The target is an elastic constant C13 of 10.26 GPa within 1.00 GPa. Candidates are 11 crystals that contain caesium, calculated successively with PBEsol in VASP. From earlier calculations, the candidates have the following volumes per atom:

```
candidate,volume per atom (Å³)
CsLaS2 (R-3m),31.5
Cs2CuSbF6 (P4/mmm),19.2
CsZnP (P-6m2),27.3
CsLiSe (P4/nmm),28.0
CsZn4AsN2 (P4/mmm),17.1
CsBiTe2 (R-3m),39.7
CsAlC2O6 (R-3),13.0
Cs2PdC2 (P-3m1),28.4
Cs2TaNbO6 (P4/mmm),13.8
CsZnSb (P-6m2),35.2
Cs2HgF4 (I4/mmm),22.1
```

Earlier results show that crystals that contain caesium with a larger volume per atom mostly have a lower elastic constant C13. The selection follows this trend.

First, CsLiSe is calculated: 13.91 GPa. The result exceeds the target. Next is Cs2PdC2, with a larger volume per atom of 28.4 Å³, which yields 10.03 GPa. The search stops here: this is the crystal sought.